Determination of the biaxial strain in the (001) plane at which TiSO5 (Pnma) attains a prescribed mean nearest-neighbour distance

It is asked at which biaxial strain in the (001) plane the mean nearest-neighbour distance of TiSO5 (Pnma) reaches 1.5598 Å, within 0.0004 Å. The question is answered by calculations with PBEsol in VASP 6.6.1. The settings open to calculation are restricted to -1.6, -0.8, 0, +0.8 and +1.6 %.

A first calculation is made at 0 %, giving 1.5609 Å. The value obtained so far is too high. Since stretching a crystal usually moves its atoms apart, the next run is made at -1.6 %, which gives 1.5569 Å. If the last two runs are joined by a straight line, the target is reached at about -0.44 %. The nearest setting that can be used is -0.8 %, where the value is 1.5589 Å. Neither -0.8 % nor 0 % gives a result within the tolerance, even though these two neighbouring settings bracket the target of 1.5598 Å. The closer of the two is -0.8 %, with 1.5589 Å. By linear interpolation, the target would be met at about -0.44 %.